## Tuning the minimum direct gap of Si3GeO8 (C2) by biaxial strain in the (001) plane

Task: find the biaxial strain in the (001) plane at which the minimum direct gap of Si3GeO8 (C2) reaches 5.596 eV, within 0.006 eV. Calculations with LAK in VASP answer this. Geometries were taken from LDA relaxations done before these calculations. At -0.8, 0, +0.8 and +1.6 % a run is possible, and at no other setting.

At 0 %, the first result is 5.636 eV.
The value exceeds the target. To find the direction, a second run is made at +1.6 %. Result: 5.557 eV.
A straight line through the last two runs reaches the target near +0.81 %. The nearest available setting is +0.8 %, which gives 5.598 eV.
Here the search ends, since the result is within the tolerance.

The table gives every run, in order of execution.

```
strain (%)  minimum direct gap (eV)
0                             5.636
1.6                           5.557
0.8                           5.598
```